Calculations with PBE in VASP were run for ZrHfO4 (Pc) to find the biaxial strain in the (010) plane giving a mean nearest-neighbour distance of 2.078 Å, within 0.001 Å. Runs could be carried out only at 0, +0.75, +1.5 and +2.25 %.

We started at 0 %, which gave 2.071 Å.

So far the value had been too low. It is established that stretching a crystal usually moves its atoms apart, so +1.5 % was chosen for the next run, and it gave 2.086 Å.

A linear estimate from the last two runs put the target at about +0.70 %, so we ran at +0.75 %, the closest setting available. It gave 2.078 Å.

The value fell within the tolerance around the target of 2.078 Å, which ended the search.